Which of 10 films with (110) faces has an ionisation energy of 5.384 eV, within 0.070 eV? We calculate the ionisation energy with PBE in GPAW, one candidate at a time.

The band gap of each candidate is known from earlier calculations and is listed below.

```
candidate	crystal structure	film	band gap (eV)
GaSb(110)	zinc blende	6.6 Å	0.15
LiGaTe2(110)	I-42d	6.8 Å	1.80
InP(110)	zinc blende	8.4 Å	1.22
KTlI2(110)	P4/mmm	12.2 Å	2.61
NaLiCl2(110)	–	8 Å, Li at the surface	4.54
SrCO3(110)	Pnma	11.2 Å	3.45
HfPtSe2S2(110)	Imm2	15.8 Å	0.27
SiC(110)	zinc blende	9.3 Å, H-capped	2.02
In2Se3(110)	Imm2	11.6 Å	1.25
SiO2(110)	C222_1	4.4 Å	5.37
```

We can narrow the search with a trend seen in earlier results for films with (110) faces: those with a larger band gap mostly also have a higher ionisation energy.

The first candidate is SiO2(110), with an ionisation energy of 8.335 eV. Since the result is above the target, we look for a smaller band gap. HfPtSe2S2(110), at 0.27 eV, gives 5.600 eV. That is too high. Moving to a smaller band gap, we take GaSb(110), whose band gap is 0.15 eV. Its result is 4.614 eV. After three runs, the search ends without a match. From the results so far and the rule that guided the search, the crystal we are looking for should have a band gap between 0.15 eV and 0.27 eV. However, none of the untried candidates falls in that range. The closest result was that of HfPtSe2S2(110), at 5.600 eV.